## Adjusting the mean nearest-neighbour distance of NiCuO4 (single layer) by varying the biaxial strain in its plane

A search was made for the biaxial strain in its plane at which the mean nearest-neighbour distance of NiCuO4 (single layer) equals 1.8675 Å to within 0.0010 Å, using PBEsol as implemented in VASP. Only the settings 0, +1, +2 and +3 % can be examined, as the runs are restricted to these values.

Starting at +1 %, the calculation gives 1.8595 Å. Because stretching a crystal usually moves its atoms apart, a result that is too low points to the side of the range where +3 % lies, and the run at that setting gave 1.8693 Å. The target lies between the results at +1 % and +3 %, so the next calculation is made at +2 %, between them. It gives 1.8645 Å. Between +2 % and +3 %, two adjacent settings among those available, the result passes through the target of 1.8675 Å without either one falling within the tolerance. Of these, +3 % is closer, at 1.8693 Å, and linear interpolation suggests the target would be met at about +2.6 %.